**Search among crystals that contain silver for a set elastic constant C33**

Task: find which of 9 crystals that contain silver has an elastic constant C33 of 144 GPa, within 5 GPa. The elastic constant C33 is calculated for one candidate at a time, with PET-OMat-S in UPET. The candidates and their formation energy, as found in earlier calculations, are as follows.

| candidate | structure | formation energy (eV/atom) |
|---|---|---|
| HfTiAg | I4mm | -0.085 |
| Cu7Ag2Pt3 | P-4m2 | -0.072 |
| AgGaS2 | I-42d | -0.518 |
| Sc2AgAsSe2 | I-4m2 | -0.945 |
| Mg2GaAgSe4 | I-42m | -0.848 |
| TiAl2Ag | P-6m2 | -0.213 |
| Al3NiAgIr | P4mm | -0.545 |
| MnCuAgSnSe4 | I-4 | -0.319 |
| Sr2AgAuP2 | P-6m2 | -0.842 |

Earlier results for crystals that contain silver show that a higher formation energy mostly goes with a higher elastic constant C33. This guides the choice.

We start with AgGaS2. Result: 72 GPa.

The result is below target. We move to a higher formation energy and pick HfTiAg (-0.085 eV/atom). Result: 142 GPa.

This is the crystal that was looked for. The search ends after two runs.